**Selecting among films with (110) faces that contain antimony by surface energy**

A surface energy of 0.48 J/m², to within 0.03 J/m², is sought among 10 films with (110) faces that contain antimony. Each candidate in turn is calculated with MACE-MPA-0 in MACE 0.3.16.

For each candidate, the mean nearest-neighbour distance is already known from previous calculations and is tabulated below.

```
candidate     crystal structure    film  mean nearest-neighbour distance (Å)
MgAgSb(110)        half-Heusler  11.4 Å                               2.8034
InSb(110)           zinc blende   4.7 Å                               2.8257
MnNiSb(110)        half-Heusler   4.1 Å                               2.4697
BSbO4(110)             I4_1/amd   4.4 Å                               1.6093
GaSb(110)           zinc blende  17.3 Å                               2.6667
MnCoSb4(110)               P2/m   8.6 Å                               2.5204
VFeSb(110)         half-Heusler   8.2 Å                               2.3722
Li2PtSb(110)              F-43m   9.0 Å                               2.6406
LiPd2Sb(110)            Heusler   6.8 Å                               2.6439
TaFeSb(110)        half-Heusler  18.9 Å                               2.5219
```

Earlier results for films with (110) faces that contain antimony show that those with a larger mean nearest-neighbour distance mostly have a lower surface energy. This trend, which holds for films with (110) faces that contain antimony, guides the choice of candidates.

1. The search starts with LiPd2Sb(110), which gives 0.69 J/m².
2. Too high, so the search moves to a larger mean nearest-neighbour distance. InSb(110), at 2.8257 Å, yields 0.33 J/m².
3. A linear estimate based on the last two results puts the required mean nearest-neighbour distance at about 2.7500 Å. The nearest candidate left is MgAgSb(110), with 2.8034 Å, and the calculation gives 0.55 J/m².

Summary of the unsuccessful search: according to the rule used and the results to date, the required mean nearest-neighbour distance lies between 2.8034 Å and 2.8257 Å. No candidate left untried falls in that range. Closest value: 0.55 J/m², obtained for MgAgSb(110).